# Finding the pressure at which HfB2 (P6/mmm) reaches a target volume per atom

The question here is at which pressure the volume per atom of HfB2 (P6/mmm) reaches 9.41 Å³, within 0.03 Å³. Calculations with PET-OMAD-S in UPET are used to answer it. Only the settings 0, 4, 8, 12 and 16 GPa were available for the runs.

A first run is made at 0 GPa and gives 9.76 Å³.

It is known that pressure lowers the volume per atom. With the present value too high, the next run therefore uses 4 GPa, which yields 9.58 Å³.

The last two runs, joined by a straight line, place the target at about 7.8 GPa. At 8 GPa, the nearest setting to that, the result is 9.43 Å³.

The tolerance is satisfied at this point, which concludes the search.